### Reaching a wanted uniaxial stress in Li8PbO6 (R-3) by adjusting the strain along [0001] under uniaxial stress

For Li8PbO6 (R-3), we look for the strain along [0001] under uniaxial stress that brings the uniaxial stress to −2.01 GPa, allowing a deviation of 0.20 GPa, and we do so by running SevenNet-0+D3(BJ) calculations in SevenNet 0.13.0. We should keep in mind that runs are possible only at -1.6, -0.8, +0.8 and +1.6 %.

Starting at −0.8 %, we obtain −1.02 GPa. So far the result is too high. Physics tells us that more stretching needs more tensile stress, and following that hint we move to −1.6 %, where the value comes out at −2.02 GPa. At −1.6 % we have −2.02 GPa, close enough to −2.01 GPa, and the search is complete after two runs.